This search covers 13 crystals that contain lanthanum. It seeks a maximum zone-centre phonon frequency without LO shift of 326.46 cm⁻¹ (tolerance 20.00 cm⁻¹) and calculates it with MACE-MPA-0 in MACE for one candidate at a time.

Known mean nearest-neighbour distance of the candidates, from earlier calculations, is listed below.

| candidate | structure | mean nearest-neighbour distance (Å) |
|---|---|---|
| LaGd3O6 | P3m1 | 2.351 |
| LaMg2NbO6 | C2/m | 2.033 |
| La2GaRuO6 | I4/m | 2.090 |
| SrLaAgTeO6 | F-43m | 2.172 |
| Cs2LaTa2O8 | P4/mmm | 2.313 |
| Ba2LaCu2BiO7 | Pmm2 | 2.241 |
| LaY3Si6N8O6 | Cm | 1.810 |
| La2MgZrO6 | P2_1/c | 2.174 |
| La2MgHfO6 | R-3 | 2.139 |
| La2ZrPbO6 | P4/mmm | 2.250 |
| LaRu4P12 | Im-3 | 2.365 |
| La2AlRuSe6 | P4/mmm | 2.652 |
| LaNbSn2O6 | P4/mmm | 2.250 |

Earlier results show a pattern for crystals that contain lanthanum. Those with a larger mean nearest-neighbour distance mostly have a lower maximum zone-centre phonon frequency without LO shift, which guides the next pick.

Ba2LaCu2BiO7 is run first and yields 517.85 cm⁻¹. Above the target. A larger mean nearest-neighbour distance is tried with LaRu4P12 (2.365 Å), which gives 409.78 cm⁻¹. The result exceeds the target, so the search moves to a larger mean nearest-neighbour distance: La2AlRuSe6 (2.652 Å) yields 322.30 cm⁻¹. This is the crystal that was sought, and the search ends.